The biaxial strain in the (0001) plane required for a target volume per atom of CuRhO2 (R-3m)

At which biaxial strain in the (0001) plane does the volume per atom of CuRhO2 (R-3m) reach 12.43 Å³, within 0.02 Å³? optB88-vdW calculations in CP2K answer this. Calculations are available only at the following settings: -0.8, 0, +0.8 and +1.6 %.

A first run is made at 0 %. It gives 12.19 Å³. The value so far is too low. Since stretching a crystal usually gives it more volume, the next run uses +0.8 %, which gives 12.31 Å³. A straight line through the last two runs reaches the target at about +1.60 %. The nearest available setting, +1.6 %, gives 12.43 Å³. The value falls inside the tolerance around the target, 12.43 Å³, and the search ends.